### Finding the biaxial strain in the (010) plane at which Si2GeN4 (Cc) reaches a target density

To find the biaxial strain in the (010) plane that gives Si2GeN4 (Cc) a density of 4.180 g/cm³ (within 0.006 g/cm³), I ran a series of PBE calculations in VASP. Runs can be set up at -1, -0.5, 0, +0.5 and +1 %, but not at any setting other than these.

The first run, at 0 %, gives 4.239 g/cm³.

The value so far is too high. Since stretching a crystal usually lowers its density, the next setting to try is +0.5 %, which gives 4.209 g/cm³.

The linear estimate from the last two runs is about +0.98 %. The nearest setting I can use is +1 %, and it gives 4.179 g/cm³.

This result is close enough to 4.180 g/cm³, and the search ends after three runs.

Here are all the runs described above, in the order they were made:

| strain (%) | density (g/cm³) |
|---|---|
| 0 | 4.239 |
| 0.5 | 4.209 |
| 1 | 4.179 |